Which share of S replaced by Te gives MoSeS (single layer) the wanted band gap

At what share of S replaced by Te does the band gap of MoSeS (single layer) come to 1.25 eV within 0.02 eV? I determined this with LDA calculations in Quantum ESPRESSO. Before these calculations I relaxed the structures with r2SCAN. The available runs cover 0, 25, 50, 75 and 100 % and nothing in between.

Starting at 0 %, I obtain 1.50 eV.

My first run used a setting at one end of the available range, and the value came out too high. That left only the settings on one side. I ran 50 % next, and it gave 1.37 eV.

Drawing a straight line through the last two results puts the target at about 96 %. At 100 %, the nearest setting I can use, the result is 1.13 eV.

By a linear estimate from the last two runs, the target lies near 75 %. I run the closest available setting, 75 %, and get 1.25 eV.

That is close enough, so no further runs were needed.